For Ni3PdSi4 (Pm), the goal is a volume per atom of 12.82 Å³ within 0.09 Å³, and the share of Ni replaced by Ir that gives it is sought through MACE-MPA-0 calculations in MACE 0.3.16. Runs are possible at 0, 16.7, 50, 83.3 and 100 % only, so the answer has to be one of these settings.

With the setting at 16.7 %, the first result is 13.11 Å³. The result lies above the target. To find out which way to move, the next run is made at 0 %, which gives 12.76 Å³. Here the target of 12.82 Å³ is met within the tolerance, after two runs in total.